The task: among 12 crystals that contain germanium, find one with a density of 8.841 g/cm³, within 0.300 g/cm³. Each candidate is calculated in turn with rSCAN in VASP.

The table lists the known mean atomic mass of each candidate:

| candidate | mean atomic mass (u) |
|---|---|
| La2Au2GeSn (P3m1) | 143.8 |
| LaIrGe3 (I4mm) | 109.8 |
| Si2GeSnO8 (P1) | 31.3 |
| ZrSi3Ge2N8 (C2) | 30.9 |
| NiSiGe (P4/nmm) | 53.1 |
| NbW4MoSi8Ge4 (Amm2) | 80.0 |
| PdPtGe2 (Pmc2_1) | 111.7 |
| MoGe2 (P6_222) | 80.4 |
| La2InAu2Ge (P3m1) | 143.2 |
| Si5Ge (Cmc2_1) | 35.5 |
| Ge3N4 (P6_3/m) | 39.1 |
| SrSi2Ge2 (P-3m1) | 57.8 |

The choice is guided by earlier results. In crystals that contain germanium, a higher mean atomic mass mostly comes with a higher density.

First up: NiSiGe, with a density of 6.247 g/cm³. This falls short. A higher mean atomic mass should help, so MoGe2 is tried. Its mean atomic mass is 80.4 u, its result 8.876 g/cm³. That is close enough to 8.841 g/cm³. The search ends after two runs.